At which shear strain between [001] and [100] does the mean nearest-neighbour distance of Zr3NbN4 (Cmmm) come to 2.22 Å, within 0.01 Å? We determine this with LAK in VASP. The available settings are 0, +2.25, +4.5 and +6.75 %, and no others.

Our first run uses 0 % and returns 2.28 Å.
A first result above the target at the outermost setting leaves only one direction open. The search therefore turns to +4.5 % and finds 2.24 Å.
Drawing a straight line through the last two results, we expect the target at about +6.8 %. The nearest setting, +6.75 %, yields 2.22 Å.
This is close enough to the target of 2.22 Å, which ends the search after three runs.